This study searches 10 crystals that contain gallium for a mean nearest-neighbour distance of 2.5425 Å within 0.0200 Å. Each candidate is evaluated in turn with PBEsol as implemented in VASP.

Each candidate is listed below together with its mean atomic mass, which is known beforehand.

```
candidate           mean atomic mass (u)
YGaN2 (Cm)                            47
MgGa6Fe6 (P6/mmm)                     60
Ga4In3Sb2As5 (R3m)                    89
Al3GaSb3As (Amm2)                     74
GaCuI4 (I-4)                         107
GaAuO2 (P6_3/mmc)                     75
Ca3GaN3 (P4/mmm)                      33
Ga8As4P3N (R3m)                       60
GaBSbAs (R3m)                         69
GaCoCu2 (P4mm)                        64
```

Among crystals that contain gallium, previous calculations show that a higher mean atomic mass generally accompanies a larger mean nearest-neighbour distance. The selection is informed by this correlation.

The first candidate, YGaN2, gives a mean nearest-neighbour distance of 2.0339 Å. The result is below the target, so Ga4In3Sb2As5, with a higher mean atomic mass of 89 u, is calculated next and gives 2.5488 Å. This crystal therefore meets the criterion of 2.5425 Å, and the search concludes after two runs.